Crystals of space group Pmm2 that contain phosphorus: search by density

We search 10 crystals of space group Pmm2 that contain phosphorus for one with a density of 3.30 g/cm³, within 0.20 g/cm³, and calculate each candidate in turn with PBE in CP2K 2026.2.

The known mean atomic mass of every candidate appears in the following table.

| candidate | mean atomic mass (u) |
|---|---|
| Sc2Ga2SbAsP2 | 61 |
| AlGaB2P4 | 30 |
| Al4SbAsP2 | 46 |
| AlGaIn2AsP3 | 62 |
| Ta3Nb3As2P4 | 91 |
| In6As4PN | 86 |
| AlIn3Sb3P | 96 |
| Al2In2Sb2AsP | 79 |
| Al4SbP2N | 38 |
| KYPt2P2 | 97 |

Earlier results for crystals of space group Pmm2 that contain phosphorus show that those with a higher mean atomic mass mostly have a higher density. We use this to guide the choice. For Ta3Nb3As2P4, the first candidate, we get 9.15 g/cm³. This is too high, so we move to a crystal with a lower mean atomic mass: AlGaB2P4, with 30 u. It gives 3.05 g/cm³. A straight line through the last two results puts the target at a mean atomic mass of about 32 u. Of the crystals left, Al4SbP2N comes nearest, with 38 u. It gives 3.28 g/cm³. That makes this crystal the one we want, and we stop here.